Which of these 11 crystals of three elements reaches a refractive index of 2.23, within 0.03? We find out by running PBEsol in the unnamed code on one candidate after another.

We start from known values. Earlier calculations give the following minimum direct gaps:

```
candidate	structure	minimum direct gap (eV)
TaInO4	P2/c	3.8
LiAsO3	R-3	4.0
Li4PH	I4_1/a	1.6
CdTiO3	R3c	2.5
Mg4ClF7	Pm	4.3
Al4InN5	R-3m	3.2
ScGa5N6	P3m1	2.0
KTaO3	R-3	4.7
NbAsO4	P-1	2.3
Mg5SeS4	C2/m	2.5
PbZrO3	R3m	3.0
```

For crystals of three elements, earlier results suggest a simple rule: a larger minimum direct gap mostly means a lower refractive index. We follow it here. The first candidate, CdTiO3, comes out at 2.53. Too high, so we move to a larger minimum direct gap and try Al4InN5 (3.2 eV), which gives 2.46. Since the result is above the target, we pick TaInO4, with a larger minimum direct gap of 3.8 eV. Result: 2.23. So this is the crystal we wanted, and the search ends here.